# Finding the pressure at which Sn (Pm-3m) reaches the wanted mean nearest-neighbour distance

The question was what pressure brings the mean nearest-neighbour distance of Sn (Pm-3m) to 2.992 Å, give or take 0.005 Å. I searched for the answer with PBEsol in GPAW. The settings available to me are 0, 2, 4 and 8 GPa, and nothing in between.

I began with 0 GPa, which gave 3.027 Å. The value so far was too high. Since pressure usually brings the atoms closer together, I knew which side to go to, and the next run at 4 GPa gave 2.965 Å. From a linear estimate based on the last two results, the target should lie near 2.3 GPa. I ran the closest available setting, 2 GPa, and got 2.993 Å. This is close enough to 2.992 Å, and the search ended with that run.